### Matching a desired minimum optical phonon frequency within crystals with the half-Heusler structure

Using UPET at the PET-OMat-S level, we calculate the minimum optical phonon frequency of 13 crystals with the half-Heusler structure one at a time until a value of 163.8 cm⁻¹, within 5.0 cm⁻¹, is found.

The candidates are listed below together with their bulk modulus, as obtained in earlier calculations.

| candidate | bulk modulus (GPa) |
|---|---|
| ZnCuP | 89 |
| CoPtGe | 167 |
| ThPtSn | 111 |
| CoRuSi | 166 |
| HfAlCu | 112 |
| VOsSb | 142 |
| HfNiSi | 160 |
| HfGaAu | 124 |
| AlNiCu | 114 |
| HfPtSi | 178 |
| CoPdSi | 168 |
| FeNiSb | 113 |
| HfAlPd | 108 |

In the case of crystals with the half-Heusler structure, earlier work shows that a higher bulk modulus is largely associated with a higher minimum optical phonon frequency, and the search is steered accordingly.

The first candidate, CoPdSi, gives a minimum optical phonon frequency of 229.0 cm⁻¹.

As this exceeds the target, a crystal with a lower bulk modulus is chosen next: HfGaAu, with 124 GPa, which gives 151.2 cm⁻¹.

The result is below the target, so VOsSb, with a higher bulk modulus of 142 GPa, is calculated next and gives 163.7 cm⁻¹.

The target is reproduced within the tolerance, and this crystal is accordingly selected.